**Finding a wanted mean nearest-neighbour distance among crystals of space group Pmn2_1**

Among 10 crystals of space group Pmn2_1, you look for a mean nearest-neighbour distance of 2.44 Å, with a tolerance of 0.01 Å. The calculations run one by one in the unnamed plane-wave code with HSE06.

The table below lists the mean atomic mass of every candidate, which is already known.

```
candidate   mean atomic mass (u)
MgCu2SiS4                     38
CoPtSiGe                      89
MnCu2SiS4                     42
NiPtSi2                       77
GdYSc2O6                      43
NbVO4                         35
Ag3AsS4                       66
FeAg2GeSe4                    83
ZnCu2SiS4                     44
ScInO3                        42
```

The choice follows a trend from earlier results for crystals of space group Pmn2_1. Where the mean atomic mass is higher, the mean nearest-neighbour distance is mostly larger as well.

First you compute NbVO4 and get 1.89 Å.

Since the value falls short of the target, FeAg2GeSe4 comes next, with a higher mean atomic mass of 83 u. It gives 2.45 Å.

The value is close enough to 2.44 Å, so this crystal is the answer.